### Tuning the band gap of PbTiO3 (P4mm) through the biaxial strain in the (110) plane

This study searches for the biaxial strain in the (110) plane that brings the band gap of PbTiO3 (P4mm) to 2.934 eV, to within 0.001 eV, using HSE06 calculations in VASP 6.6.1. The calculations start from structures that had previously been relaxed with PBEsol. Only the settings -2, -1, 0, +1 and +2 % were available for the runs.

A first calculation at 0 % returns 2.905 eV. The first value lies below the target, but with only one point the direction is unclear. A second run at −1 % gives 2.852 eV. A linear estimate from the last two results places the target near +0.5 %, so the next run is at +1 %, the closest available setting. It yields 2.932 eV. The last step went in the right direction but not far enough, so the next run is at +2 %, further on. It gives 2.934 eV. This is within the tolerance of the target, so the search ends here.